At which share of Hf replaced by Zr does the density of HfO2 (P2_1/c) come to 5.594 g/cm³, within 0.200 g/cm³? This is answered with calculations using SevenNet-0 in SevenNet 0.13.0. The choice is limited to 0, 25, 50, 75 and 100 %, because runs were possible only at these settings.

Starting at 75 % gives a value of 6.654 g/cm³. The value is too high. Since a single run does not show the direction, a second run follows at 25 %, giving 8.871 g/cm³.

A linear estimate based on the last two runs points to about 99 %. We therefore run at 100 %, the closest available setting, and obtain 5.582 g/cm³. This is within the tolerance, so the search ended after three runs.

The complete set of runs, in the order in which they were made, is shown in the table below.

| share replaced (%) | density (g/cm³) |
|---|---|
| 75 | 6.654 |
| 25 | 8.871 |
| 100 | 5.582 |